The aim is to find, among 10 crystals of two elements, a crystal whose density is 10.5 g/cm³ to within 0.3 g/cm³. Candidates are calculated one after another using AM05 in VASP. Each candidate is listed below together with its known mean atomic mass.

| candidate | mean atomic mass (u) |
|---|---|
| Ge7Sn (Pmm2) | 78.39 |
| AgPt (Pmmn) | 151.48 |
| Cu2O (antifluorite) | 47.70 |
| TiAl2 (Cmmm) | 33.94 |
| In2Ni (P4/mmm) | 96.11 |
| GeSn (R-3m) | 95.67 |
| AlCu2 (Cmcm) | 51.36 |
| Mg3As2 (P-3m1) | 44.55 |
| Li2Se (antifluorite) | 30.95 |
| PtSn2 (fluorite) | 144.17 |

Previous calculations on crystals of two elements show that a higher density is mostly found together with a higher mean atomic mass. The next candidate is chosen with this in mind.

1. The search starts with TiAl2, and the result is 3.6 g/cm³.
2. Being too low, the last result points to a higher mean atomic mass. In2Ni, with 96.11 u, is calculated next and gives 8.3 g/cm³.
3. The last value being too low, PtSn2 follows, with a higher mean atomic mass of 144.17 u. It returns 10.7 g/cm³.

This is the crystal that was sought, and the search ends here.